Of 10 films that contain silicon, the aim was to identify one with an ionisation energy of 5.77 eV, to within 0.20 eV. The ionisation energy was obtained with HSE06@PBE in GPAW, candidate by candidate. Relaxation of the crystal structures had been carried out beforehand with r2SCAN.

The band gap of each candidate was already known from earlier calculations and is listed below.

| candidate | crystal structure | film | band gap (eV) |
|---|---|---|---|
| SiC(11-20) | wurtzite | 7.7 Å, H-capped | 4.04 |
| MgSiO3(0001) | R-3 | 9.1 Å | 5.40 |
| Rb2SiF6(110) | Fm-3m | 6.1 Å | 8.64 |
| SiO2(100) | I4_1/amd | 5.3 Å | 6.04 |
| ZnSiP2(110) | I-42d | 9.5 Å | 1.70 |
| CaLi2SiO4(100) | I-42m | 7.6 Å | 5.37 |
| SiSn(11-20) | wurtzite | 4.2 Å, H-capped | 3.34 |
| NaLiSiH6(110) | F-43m | 10.0 Å | 2.88 |
| MgSiN2(010) | Pna2_1 | 16.2 Å | 4.37 |
| SnSiO4(110) | C222_1 | 10.2 Å | 4.34 |

The choice was guided by earlier results for films that contain silicon, in which a larger band gap mostly went with a higher ionisation energy. The calculation for Rb2SiF6(110), the first candidate, gave 9.81 eV. To bring the value down, the search moved to a smaller band gap: SiC(11-20), with 4.04 eV, gave 5.74 eV. This crystal therefore matched the target of 5.77 eV, and the search was complete after two runs.